Target: a volume per atom of 26.49 Å³ for Ca2Ge (Pnma), with a tolerance of 0.03 Å³. We vary the biaxial strain in the (001) plane and calculate each case with PBEsol in VASP. Any run has to use one of -1.5, -1, -0.5 and 0 %. Settings in between are not available.

Starting from 0 %, we obtain 26.99 Å³.

The current value is too high, and stretching a crystal usually gives it more volume. So the next run uses −0.5 %. The result is 26.82 Å³.

Fit a straight line to the last two results and the target lands at roughly −1.47 %. At −1.5 %, the nearest setting, we get 26.48 Å³.

That is within the tolerance, so the search stops here.